## Finding the biaxial strain in the (0001) plane that gives WSeS (P6_3mc) a chosen volume per atom

The question is which biaxial strain in the (0001) plane gives WSeS (P6_3mc) a volume per atom of 18.224 Å³, with a tolerance of 0.060 Å³. Runs with PBE+D3(BJ) in the unnamed code settle it. The calculations cover only the settings -2, -1, 0, +1 and +2 %.

At 0 %, the starting point, the calculation yields 18.556 Å³. The value so far is too high. Since stretching a crystal usually gives it more volume, the next run moves to −2 %, which gives 17.948 Å³. Drawing a straight line through the last two results, we expect the target at about −1.1 %. The nearest setting we can use is −1 %, which yields 18.252 Å³. The result is close enough to the target of 18.224 Å³, so no further run is needed.

The following table lists every run described above, in the order in which it was made.

```
strain (%)  volume per atom (Å³)
0                         18.556
−2                        17.948
−1                        18.252
```